Selecting from crystals of three elements by Debye temperature

Of 15 crystals of three elements, which reaches a Debye temperature of 411.1 K (tolerance 10.0 K)? Each candidate is calculated in turn with MACE-MPA-0 in MACE.

Earlier calculations give the following mean nearest-neighbour distance for the candidates.

| candidate | structure | mean nearest-neighbour distance (Å) |
|---|---|---|
| Fe2CoRh | Heusler | 2.548 |
| Al2NiAg | R3m | 2.590 |
| Y5In3O12 | P1 | 2.205 |
| KAsO2 | R-3m | 2.349 |
| Sn2Te3S | R-3m | 2.835 |
| Na6Te5O | P31m | 2.691 |
| Zn3CuO4 | P3m1 | 1.988 |
| In5CuO8 | F-43m | 2.150 |
| Ti2RuMo | P4/mmm | 2.696 |
| AlCo2Cu | C2/c | 2.501 |
| MnFe2Pt | P-6m2 | 2.531 |
| Cr2AlCo | F-43m | 2.491 |
| NdAlAu | P6_3/mmc | 2.869 |
| Nb6SiAs | Pm-3 | 2.616 |
| LiZn2O3 | C2/c | 2.082 |

For crystals of three elements, mean nearest-neighbour distance and Debye temperature have mostly moved in opposite directions in earlier results: a larger mean nearest-neighbour distance, a lower Debye temperature. Candidates are picked accordingly. Starting with MnFe2Pt, the Debye temperature comes out as 296.0 K. Being below the target, this result points to a crystal with a smaller mean nearest-neighbour distance. Y5In3O12, whose mean nearest-neighbour distance is 2.205 Å, gives 430.3 K. From a linear estimate the target lies at a mean nearest-neighbour distance of about 2.252 Å. KAsO2, with 2.349 Å, comes nearest of those left and gives 448.6 K. KAsO2 does not follow the rule of thumb: its result is further from the target. Other factors besides the mean nearest-neighbour distance play a part. A larger mean nearest-neighbour distance should lower the result. Candidate Cr2AlCo (2.491 Å) gives 511.7 K. Against the rule of thumb, Cr2AlCo lands further from the target. The mean nearest-neighbour distance alone does not decide the result. Since the value is above the target, AlCo2Cu follows, with its larger mean nearest-neighbour distance of 2.501 Å. It gives 414.5 K. The target was 411.1 K, and this crystal meets it. Search stopped after five runs.